### Finding the right biaxial strain in the (0001) plane for the minimum direct gap of Al3In2As5 (R3m)

The goal is to find the biaxial strain in the (0001) plane at which the minimum direct gap of Al3In2As5 (R3m) comes to 0.469 eV, give or take 0.005 eV. The tool for this is LDA, run in Quantum ESPRESSO. Runs were possible at a fixed set of values, namely 0, +1, +2 and +3 %.

The search begins at 0 %, which gives 0.527 eV.

Starting at one end of the range gave a value above the target. The search can now only go in one direction. It continues with +2 %. The result there is 0.470 eV.

It lies within the tolerance of the target. No further run is needed.